The search covers 11 films with (11-20) faces. The goal is an electron affinity within 0.04 eV of 3.88 eV, computed with PBE+D3 in VASP for one candidate after another. The geometries come from a prior relaxation with PBEsol.

From earlier calculations, the candidates have the following band gaps:

| candidate | crystal structure | film | band gap (eV) |
|---|---|---|---|
| MgZnO2(11-20) | P3m1 | 9.8 Å | 2.11 |
| Al2O3(11-20) | R3m | 9.0 Å | 3.36 |
| K5Br2Cl3(11-20) | R-3m | 9.0 Å | 4.13 |
| SnGeSiC(11-20) | R3m | 7.5 Å | 0.15 |
| Al3As2P(11-20) | P3m1 | 4.0 Å | 2.00 |
| Cd2HgSeS2(11-20) | P3m1 | 8.4 Å | 1.26 |
| AlIn2Sb2As(11-20) | P3m1 | 8.9 Å | 0.90 |
| Si2PbC3(11-20) | P3m1 | 9.9 Å | 0.47 |
| AlBP2(11-20) | R3m | 7.0 Å | 0.80 |
| Ga2AsN(11-20) | R3m | 7.1 Å | 0.53 |
| HgZnTe2(11-20) | R3m | 6.7 Å | 1.11 |

In earlier results on films with (11-20) faces, the electron affinity was mostly smaller for those with a larger band gap. This trend guides the choice. For AlBP2(11-20), the first candidate, the calculated electron affinity is 4.57 eV. Since the value exceeds the target, we pick Al3As2P(11-20), with a larger band gap of 2.00 eV. Its result is 3.74 eV. To raise the value, the next choice has a smaller band gap: HgZnTe2(11-20), with 1.11 eV, giving 3.91 eV. This crystal is the one that was looked for, so the search ends after three runs.